**Looking through crystals of space group P-62m for a set value of density of states near the Fermi level**

The question is which of 10 crystals of space group P-62m has a density of states near the Fermi level of 0.300 states/eV per atom, to within 0.030 states/eV per atom. The density of states near the Fermi level is calculated for one candidate at a time with r2SCAN in VASP.

From earlier work, the mean nearest-neighbour distance of each candidate is as follows.

| candidate | mean nearest-neighbour distance (Å) |
|---|---|
| Hf5Ta | 3.064 |
| Hf5Cd | 3.105 |
| ScAgSi | 2.666 |
| MnFeAs | 2.429 |
| ZrO | 2.185 |
| Zr6In2Ni | 2.844 |
| Sc6GaTe2 | 2.881 |
| MnFeSb | 2.625 |
| MnFeBi | 2.721 |
| MnFeP | 2.328 |

Among crystals of space group P-62m, a larger mean nearest-neighbour distance has mostly gone with a higher density of states near the Fermi level in earlier results. The search uses this as a guide. A first run on MnFeBi returns a density of states near the Fermi level of 0.633 states/eV per atom. That is too high, so a crystal with a smaller mean nearest-neighbour distance is next: MnFeAs, whose mean nearest-neighbour distance is 2.429 Å. It gives 0.369 states/eV per atom. A straight line through the last two results puts the target at a mean nearest-neighbour distance of about 2.353 Å. Of those left, MnFeP (2.328 Å) is nearest, and it gives 0.300 states/eV per atom. This is the crystal we were looking for, so the search stops here.